Which of the 11 crystals of space group Cmmm that contain oxygen has a shear modulus of 84.5 GPa? A result within 2.0 GPa is accepted, and the shear modulus is obtained for each candidate separately from MACE-MPA-0 calculations in MACE. The volume per atom of each candidate is known from earlier calculations and is listed in the table below.

| candidate | volume per atom (Å³) |
|---|---|
| HfSnO4 | 12.69 |
| MgAs2O6 | 10.16 |
| GeTeO4 | 12.26 |
| TiIrO4 | 11.09 |
| Ba4TiRuO8 | 15.90 |
| HfSiO4 | 10.19 |
| NbGaO4 | 11.39 |
| BiSbO4 | 14.74 |
| ZrSnO4 | 13.05 |
| HfGeO4 | 11.20 |
| IrRuO4 | 11.02 |

Earlier results for crystals of space group Cmmm that contain oxygen show that those with a larger volume per atom mostly have a lower shear modulus. This is used to guide the choice of the next candidate.

A first calculation is made for Ba4TiRuO8, giving 47.2 GPa. Since the result falls short of the target, the next candidate should have a smaller volume per atom. ZrSnO4 is chosen (13.05 Å³), and 84.9 GPa is obtained. The target of 84.5 GPa is met by ZrSnO4, for which 84.9 GPa is obtained. In all, two runs were needed.